For Zr3Pd5 (P4/mmm), the strain along [110] under uniaxial stress is varied until the mean nearest-neighbour distance reaches 2.793 Å within 0.001 Å, with each run calculated by PET-OMat-S in UPET. The choice is limited to 0, +0.75, +1.5 and +2.25 %, because runs were possible only at these settings.

A first run at 0 % results in 2.811 Å.

With the first run at the limit of the range and its value too high, only the settings on the far side were left to try. +1.5 % came next and gave 2.799 Å.

From a straight line through the last two runs, the target should be reached near +2.25 %. The run at +2.25 %, the nearest available setting, gives 2.793 Å.

This is within the tolerance, so the search ended after three runs.